We want to know at which biaxial strain in the (001) plane the mean nearest-neighbour distance of BaTi2PbO6 (I4mm) comes to 2.057 Å, allowing a deviation of 0.001 Å. Calculations with PET-OMat-S+D3(BJ) in UPET give the answer. You may choose only among -0.8, 0, +0.8 and +1.6 %, since no other settings can be run.

We start at +1.6 %. This gives 2.065 Å. At this point the value is too high. It is known that stretching a crystal usually moves its atoms apart, so the search moves to 0 %. The result there is 2.049 Å. Following a straight line through the last two points, the target should lie near +0.80 %. So the next run is at +0.8 %, the closest setting, and gives 2.057 Å. That is close enough to 2.057 Å, and no further runs are needed.